Search over share of Pt replaced by Ir for Pt (fcc), target bulk modulus 291.99 GPa within 5.00 GPa, using PBEsol in Quantum ESPRESSO. Runs are possible only at 0, 25, 50, 75 and 100 %.

First run at 25 %: 314.79 GPa. Too high. A second run at 75 % shows which way to go. It gives 362.03 GPa.

A straight line through the last two runs reaches the target near 1 %. The nearest available setting is 0 %, which gives 292.81 GPa. The target of 291.99 GPa is met within tolerance, so the search stops here.